Search for a target elastic constant C11 among crystals of space group P-43m

Question: which of the 8 crystals of space group P-43m has an elastic constant C11 of 83.79 GPa, within 4.00 GPa? I calculate the elastic constant C11 with PET-OMat-S in UPET, one candidate at a time.

Table of volume per atom for the candidates, taken from earlier calculations:

```
candidate,volume per atom (Å³)
Be4SeS3,15.18
Na3CaYS4,27.53
Zr4Co4Sb3As,18.36
In4Sb3P,33.82
Mg3Fe3As4,18.52
Na3CaYTe4,38.89
Na3CaYSe4,31.41
In4AsP3,27.22
```

In earlier results for crystals of space group P-43m, volumes per atom and elastic constants C11 mostly move in opposite directions, a larger volume per atom with a lower elastic constant C11. That guides which candidate I try. The first crystal I calculate is In4Sb3P, with an elastic constant C11 of 59.49 GPa. That is below the target. I move to a smaller volume per atom and take Na3CaYSe4 (31.41 Å³), which gives 46.83 GPa. Na3CaYSe4 does not follow the guide: its result is further off. So volume per atom is not the only thing that matters, and I continue. Since the value is too low, I pick In4AsP3, whose volume per atom is smaller at 27.22 Å³. Result: 81.14 GPa. That is the one. I stop here.